We search among 13 point defects in crystals that contain selenium for one with a change in volume per atom of 2.70 % within 0.10 %, computing one candidate at a time with PET-OMat-S+D3(BJ) in UPET 0.3.1. For each candidate, the distance to the site's neighbours is known from earlier calculations. The table lists these values.

```json
[
  {"candidate": "Sn4SeS7", "crystal structure": "Pm", "defect": "14.3% P", "mean distance to neighbours (Å)": 2.6079},
  {"candidate": "Ga2In2TeSe3", "crystal structure": "P3m1", "defect": "Si-doped, cell of 32 atoms", "mean distance to neighbours (Å)": 2.4557},
  {"candidate": "TiSn2Se5S", "crystal structure": "P3m1", "defect": "Sb-doped, cell of 36 atoms", "mean distance to neighbours (Å)": 2.9472},
  {"candidate": "Sn3Se5S", "crystal structure": "P3m1", "defect": "I-doped, cell of 36 atoms", "mean distance to neighbours (Å)": 3.0632},
  {"candidate": "Zn2Hg2SeS3", "crystal structure": "P3m1", "defect": "Cd-doped, cell of 48 atoms", "mean distance to neighbours (Å)": 2.5834},
  {"candidate": "WMoSe4", "crystal structure": "Pmmn", "defect": "6.25% Bi", "mean distance to neighbours (Å)": 2.8455},
  {"candidate": "ZrHf2Se6", "crystal structure": "P-3m1", "defect": "In-doped, cell of 36 atoms", "mean distance to neighbours (Å)": 2.7522},
  {"candidate": "HfSeS", "crystal structure": "P-3m1", "defect": "Sb-doped, cell of 24 atoms", "mean distance to neighbours (Å)": 2.8652},
  {"candidate": "W2SeS3", "crystal structure": "P3m1", "defect": "12.5% V", "mean distance to neighbours (Å)": 2.3641},
  {"candidate": "TiSn3Se5S3", "crystal structure": "P3m1", "defect": "Ga-doped, cell of 36 atoms", "mean distance to neighbours (Å)": 2.5610},
  {"candidate": "WMo3Se4S4", "crystal structure": "P3m1", "defect": "Sb-doped, cell of 36 atoms", "mean distance to neighbours (Å)": 2.7390},
  {"candidate": "Cd2SeS", "crystal structure": "P3m1", "defect": "11.1% Cl", "mean distance to neighbours (Å)": 2.8098},
  {"candidate": "Ga4Te2SeS", "crystal structure": "P3m1", "defect": "Zn-doped, cell of 32 atoms", "mean distance to neighbours (Å)": 2.4355}
]
```

For point defects in crystals that contain selenium, earlier results link a larger distance to the site's neighbours with a larger change in volume per atom in most cases. The next choice relies on this. The first candidate is Ga-doped TiSn3Se5S3, and its change in volume per atom comes out as -1.49 %. The result lies below the target. We move to a larger distance to the site's neighbours and choose I-doped Sn3Se5S (3.0632 Å), which yields 2.73 %. With 2.73 %, I-doped Sn3Se5S reaches the target of 2.70 %. We stop after two runs.